We vary the pressure for Ag2I3 (R-3c). The goal is a lattice parameter a of 7.346 Å, within 0.030 Å. The calculations use PBE in VASP. The runs are limited to 0, 2, 4 and 8 GPa.

The first run is at 0 GPa. It gives 7.485 Å. The result so far is too high. We know that pressure usually shortens the lattice parameters. So the next run uses 2 GPa. It gives 7.347 Å. This result matches 7.346 Å within the tolerance. So the search is complete.